I had 10 crystals that contain silver and wanted one with an effective hole mass of 0.194 mₑ, give or take 0.040 mₑ. Using PBEsol in VASP 6.6.1, I calculated the effective hole mass for one candidate after another. Here is the band gap of each candidate, as found in earlier calculations.

| candidate | structure | band gap (eV) |
|---|---|---|
| GaCd2AgTe4 | I-42m | 0.4 |
| TaAg3Te2Se2 | Cmm2 | 1.3 |
| Zn2InAgSe4 | I-42m | 0.4 |
| ScInAg2S4 | I-4 | 1.5 |
| In2AgF3 | P-3m1 | 0.3 |
| Al2Ag2SeS3 | C2 | 1.6 |
| LiAg3C2O6 | P1 | 0.9 |
| ScAg2BiS4 | P2/m | 0.6 |
| CdAgAsS3 | Cc | 1.4 |
| Al4Ag3AuO8 | Imm2 | 0.9 |

To pick the next candidate, I leaned on a pattern seen in earlier results for crystals that contain silver: where the band gap is larger, the effective hole mass is mostly larger as well. I started with Zn2InAgSe4, which gives 0.125 mₑ. The result is below the target, so I picked ScAg2BiS4, whose band gap is larger at 0.6 eV. It gives 0.198 mₑ. That value is what I was looking for, so the search ends with this crystal.